This entry records a search among 13 crystals that contain carbon for one with a density of 5.98 g/cm³, within 0.40 g/cm³. Candidates are calculated one after another with r2SCAN+rVV10, using the unnamed code.

Each candidate's mean atomic mass is available beforehand and is given in the table.

| candidate | structure | mean atomic mass (u) |
|---|---|---|
| SnC | P6_3mc | 65.36 |
| Se2C | P4_2/mnm | 56.65 |
| TiTaC2 | P4/mmm | 63.21 |
| Ti2CCl2 | P-3m1 | 35.73 |
| TaC | P6_3/mmc | 96.48 |
| GeSn2C5 | P3m1 | 46.26 |
| CdCN2 | R-3m | 38.11 |
| H2C6S2I2O | P-1 | 31.38 |
| CO2 | Pnma | 14.67 |
| TaC | zinc blende | 96.48 |
| H4C9N2O | C2/m | 9.76 |
| Si2Pb3C | I-4m2 | 114.96 |
| Nb2V2CN3 | Imm2 | 42.72 |

Among crystals that contain carbon, a higher mean atomic mass has mostly gone with a higher density in earlier results. The search uses this to pick the next candidate.

1. The first candidate is Ti2CCl2, with a density of 3.85 g/cm³.
2. As the result is too low, the search moves to a higher mean atomic mass, choosing TiTaC2 (63.21 u). This gives 9.90 g/cm³.
3. Drawing a straight line through the two latest results gives a mean atomic mass of about 45.40 u. GeSn2C5, with 46.26 u, is the nearest of those remaining and gives 6.07 g/cm³.

This is the crystal that matches 5.98 g/cm³, so the search finishes here.